The aim was to find which of 12 crystals that contain magnesium had a minimum optical phonon frequency of 20 cm⁻¹, within 5 cm⁻¹. The minimum optical phonon frequency was calculated for one candidate at a time with PBE+D3(BJ) in SIESTA. Each candidate's mean atomic mass was known beforehand, as listed here.

| candidate | mean atomic mass (u) |
|---|---|
| MgZnSeS (P3m1) | 50 |
| MgZn6O7 (Imm2) | 38 |
| Mg2HgTe2Se (P3m1) | 97 |
| Mg3ZnO4 (Cmmm) | 25 |
| Mg2SiO4 (spinel) | 20 |
| K2MgH2F2 (I4/mmm) | 20 |
| Mg2AsCl (R3m) | 40 |
| Mg3Ag2S4 (P-43m) | 46 |
| MgHgTeSe (R3m) | 108 |
| NaMgAs (P4/nmm) | 41 |
| Mg7Se6S (Imm2) | 48 |
| MgGeN2 (R3m) | 31 |

For crystals that contain magnesium, earlier results indicated that the minimum optical phonon frequency is mostly lower where the mean atomic mass is higher. This was used to pick candidates. The search began with Mg3Ag2S4, whose minimum optical phonon frequency came out as 57 cm⁻¹. Since the value was too high, Mg7Se6S was calculated next, as its mean atomic mass of 48 u was higher. The result was 20 cm⁻¹. The value was within the tolerance, so this crystal was taken as the result of the search.